Target: a minimum optical phonon frequency of 120.34 cm⁻¹ for BaSnO3 (cubic perovskite), within 0.50 cm⁻¹. The setting varied is biaxial strain in the (111) plane, and each run uses HSE06 in the unnamed plane-wave code. The choice of setting is confined to -3, -2, -1 and 0 %.

The search starts at 0 %, which gives 126.10 cm⁻¹. The first run used a setting at one end of the available range, and its value was too high. Only settings on one side therefore remain, and the next is −1 %, which gives 123.37 cm⁻¹.

A straight line through the last two runs reaches the target at about −2.1 %. The nearest available setting is −2 %, which gives 120.20 cm⁻¹. That is close enough to 120.34 cm⁻¹, and the search finishes here.